We want the minimum direct gap of Al2GaInS5O (P1) to come to 1.822 eV, within 0.030 eV, and ask which biaxial strain in the (001) plane achieves this. The answer comes from r2SCAN calculations in the unnamed code. Before these calculations, the structures were relaxed with a different method, PBEsol. The choice is restricted to -3, -1.5, 0, +1.5 and +3 %, since these are the only settings at which a run can be made.

Our first calculation is made at -1.5 %. It gives 2.131 eV. We are above the target, and one run cannot show the way. A second run, at -3 %, gives 2.271 eV. The last two points, joined by a straight line, reach the target at about +1.8 %. At +1.5 %, the nearest setting, the result is 1.817 eV. That is close enough to the target of 1.822 eV, so we stop.